**Searching among crystals of four elements for a chosen effective electron mass**

The task is to find which of 8 crystals of four elements has an effective electron mass of 0.29 mₑ, give or take 0.01 mₑ. Each candidate is calculated in turn with PBEsol, using VASP 6.6.1.

The starting point is the minimum direct gap of each candidate, which earlier calculations have already supplied:

```
candidate           minimum direct gap (eV)
Zn2CdTe2Se (I-4m2)                    0.754
NaLuHf2O6 (Pmm2)                      3.530
AlGa3As3P (Cm)                        0.904
KTiBiO4 (P4/nmm)                      2.528
SrSnNCl (R3m)                         1.596
HfSi2Ge3N8 (C2)                       1.850
Mg4ZnCdAs4 (Pm)                       0.501
RbBa2PCl2 (P-6m2)                     1.321
```

Previous results for crystals of four elements point to a pattern. Those with a larger minimum direct gap tend to have a larger effective electron mass, and this pattern steers the search. The first candidate is Mg4ZnCdAs4, whose effective electron mass comes out at 0.05 mₑ. Too low, so we move to a larger minimum direct gap. The choice is RbBa2PCl2, whose minimum direct gap is 1.321 eV, and its result is 0.35 mₑ. Joining the last two results with a straight line points to a minimum direct gap near 1.157 eV. The closest remaining candidate is AlGa3As3P, at 0.904 eV, which yields 0.08 mₑ. That is where the search ends without a match. Judging by the results so far and the rule that guided the search, the crystal we are after should have a minimum direct gap between 0.904 eV and 1.321 eV, yet none of the candidates not yet tried falls in that range. The closest result, 0.35 mₑ, came from RbBa2PCl2.